The task is to find the biaxial strain in the (0001) plane that brings the density of Ba2SrZr2SnO9 (P3m1) to 5.91 g/cm³, within 0.02 g/cm³, using MACE-MPA-0 in MACE. Before guessing, remember that the setting can only be -2, -1, 0, +1 and +2 %, because those are the runs we are able to do.

Starting with 0 %, the result is 6.00 g/cm³. With the value too high, and given that stretching a crystal usually lowers its density, the next setting to try is +2 %. It gives 5.85 g/cm³.

A straight line through the last two runs hits the target at about +1.2 %. The nearest available setting is +1 %, and there we get 5.92 g/cm³. Here the result is inside the tolerance, and the search is done after three runs.